Which of 8 crystals of space group C2/m comes to a density of 2.649 g/cm³, within 0.100 g/cm³, was determined through successive PBEsol calculations in CP2K, one candidate per run.

The table below gives the known mean atomic mass of every candidate.

\begin{tabular}{lr}
\hline
candidate & mean atomic mass (u) \\
\hline
Ge6Te3Se2S & 84.05 \\
Si3C & 24.07 \\
Ta2S5 & 74.60 \\
Sn2Pb3Se5 & 125.39 \\
Zr6C5 & 55.22 \\
Nb4ZnPt & 105.35 \\
Sr2HfSnO6 & 56.84 \\
Rb6Br5Cl & 78.98 \\
\hline
\end{tabular}

Among crystals of space group C2/m, a higher mean atomic mass has in earlier results mostly gone with a higher density, which served as a guide in choosing the next candidate.

The initial candidate, Ge6Te3Se2S, has a calculated density of 5.823 g/cm³. Too high a value calls for a lower mean atomic mass, so Zr6C5, with 55.22 u, follows and gives 6.576 g/cm³. The result for Zr6C5 moved away from the target, contrary to the rule of thumb, which shows that the mean atomic mass is not the only factor. Since the value exceeds the target, the next candidate is Si3C, whose mean atomic mass is lower at 24.07 u. Its result is 2.585 g/cm³. This crystal is therefore the one that was sought, and the search ended there.